The task is to determine the biaxial strain in the (0001) plane that brings the maximum zone-centre phonon frequency without LO shift of Cd2TeSe (P3m1) to 170.9 cm⁻¹ within 0.4 cm⁻¹. All runs use PBEsol in VASP. Calculations can be carried out for -1.5, 0, +1.5 and +3 % only, and at no other setting.

A first calculation at 0 % returns 175.8 cm⁻¹.

The value is too high, and the direction of change is not yet known. A second run at +3 % gives 170.8 cm⁻¹.

The result meets the target of 170.9 cm⁻¹ within tolerance. The search ends after two runs.